We wish to know the biaxial strain in the (10-10) plane at which the minimum direct gap of K2PdC2 (P-3m1) comes to 1.27 eV, give or take 0.01 eV. Calculations with PBEsol, carried out in VASP 6.6.1, will settle the question. We are restricted to the settings -2.25, -1.5, -0.75 and 0 %, since runs are possible at these and at no others.

Starting at 0 %, the result is 1.35 eV. The opening run, at an extreme setting, gave too high a value. That leaves settings on a single side. Next is -1.5 %, with a result of 1.26 eV. This meets the target of 1.27 eV within the tolerance, and the search ends after two runs.